### Locating a required change in volume per atom among phosphorus-doped crystals

Among 11 phosphorus-doped crystals, a crystal with a change in volume per atom of -1.60 %, within 0.30 %, is sought. Candidates are calculated one after another with r2SCAN, using VASP. Values of the distance to the site's neighbours from earlier calculations are available for all candidates and are collected below.

```
candidate	crystal structure	defect	mean distance to neighbours (Å)
HfMoCN	P3m1	P-doped, cell of 36 atoms	2.3948
ZnCdTe2	P3m1	P-doped, cell of 36 atoms	2.4939
MgCdS2	P3m1	P-doped, cell of 36 atoms	2.5559
BiFeO3	R3c	P-doped, cell of 30 atoms	2.2594
Si3Ge5Sn2	R3m	P-doped, cell of 30 atoms	2.4791
SiGeSn2O8	Immm	P-doped, cell of 24 atoms	2.3043
Al2In3As5	Cm	P-doped, cell of 30 atoms	2.5147
ScAl2GaO6	Imm2	P-doped, cell of 40 atoms	2.3039
Pb3Se2S	I4/mmm	P-doped, cell of 30 atoms	2.9216
TaWN2	P-6m2	P-doped, cell of 36 atoms	2.3527
Sc3InN	Pm-3m	P-doped, cell of 40 atoms	2.4126
```

Earlier results show a trend for phosphorus-doped crystals: those with a larger distance to the site's neighbours mostly have a smaller change in volume per atom. Candidates are chosen with this in mind.

The search starts with P-doped TaWN2, for which the calculation gives 2.77 %. As the value is too high, a candidate with a larger distance to the site's neighbours is selected, namely P-doped MgCdS2, with 2.5559 Å. Its result is 0.54 %. Because the result lies above the target, the choice falls on a crystal with a larger distance to the site's neighbours, namely P-doped Pb3Se2S (2.9216 Å). The calculated value is -1.44 %. The target is met by P-doped Pb3Se2S, with -1.44 %, after three runs.